The task: find, among 9 films with (0001) faces that contain oxygen, one with an ionisation energy of 6.75 eV, to within 0.10 eV. Each candidate is calculated separately with LDA in VASP. These calculations start from structures relaxed with PBEsol.

We already know the band gap of every candidate from earlier calculations. Here they are.

| candidate | crystal structure | film | band gap (eV) |
|---|---|---|---|
| Sc2O3(0001) | R-3c | 7.1 Å | 4.72 |
| CdSnO3(0001) | R-3 | 20.0 Å | 1.36 |
| Al2O3(0001) | R-3c | 4.3 Å | 3.37 |
| Rh2O3(0001) | R-3c | 6.9 Å | 0.23 |
| Y2O3(0001) | R-3c | 10.0 Å | 2.52 |
| Ti3Zn2O8(0001) | R-3m | 9.4 Å | 2.40 |
| LiNbO3(0001) | R-3 | 14.2 Å | 3.93 |
| Lu2O3(0001) | P-3m1 | 11.4 Å | 3.54 |
| GeO2(0001) | P3_221 | 7.6 Å | 2.69 |

Earlier results for films with (0001) faces that contain oxygen show that a larger band gap mostly goes with a higher ionisation energy. This guides the choice. We start with Y2O3(0001). The result is 3.92 eV. The result is below the target. Next: a crystal with a larger band gap, namely Sc2O3(0001) (4.72 eV). Result: 8.67 eV. From a straight line through the two most recent points, a band gap of about 3.83 eV is expected to meet the target. Among those left, LiNbO3(0001) (3.93 eV) is nearest, and its result is 7.06 eV. A straight line through the last two results puts the target at a band gap of about 3.78 eV. Of the remaining candidates, Lu2O3(0001) comes nearest (3.54 eV). It gives 6.79 eV. This crystal meets the target of 6.75 eV. The search ends after four runs.